**Locating the strain along [100] under uniaxial stress that yields the required transverse strain in Ni2SiGe (P2_1/m)**

The aim is to find the strain along [100] under uniaxial stress at which the transverse strain of Ni2SiGe (P2_1/m) reaches -0.85 %, to within 0.10 %. This is determined from calculations with CHGNet 0.3.0 in the chgnet package. Calculations are available only at -2.4, -1.2, +1.2 and +2.4 %.

At -1.2 %, the first calculation gives 0.66 %. At this stage the result is too high. It is known that a crystal that is stretched in one direction usually shrinks across it, so the search moved to +1.2 %, which gave -0.52 %.

A linear estimate from the last two runs puts the target at roughly +1.9 %. The closest setting available is +2.4 %, and it gives -1.05 %. No setting meets the tolerance. The target of -0.85 % lies between the results for the neighbouring settings +1.2 % and +2.4 %, but neither is close enough. The nearer is +2.4 %, with -1.05 %, and a straight line between the two results reaches the target at about +1.9 %.